The strain along [100] under uniaxial stress is adjusted until the band gap of Si2Ge (C2/m) lies within 0.01 eV of 0.19 eV. Each run uses PBEsol as implemented in GPAW 26.7.0. The available runs cover the settings 0, +1.2, +2.4 and +3.6 %. No other setting can be run.

The search begins at 0 %, which gives 0.44 eV. The first run was made at an extreme setting. Its result was too high. This left only the settings on one side as candidates. The next choice was +1.2 %, which gave 0.37 eV. A straight line through the last two runs reaches the target at about +4.3 %. The nearest available setting is +3.6 %, which gives 0.18 eV. The target was 0.19 eV, and this result lies within the tolerance. The search therefore ends.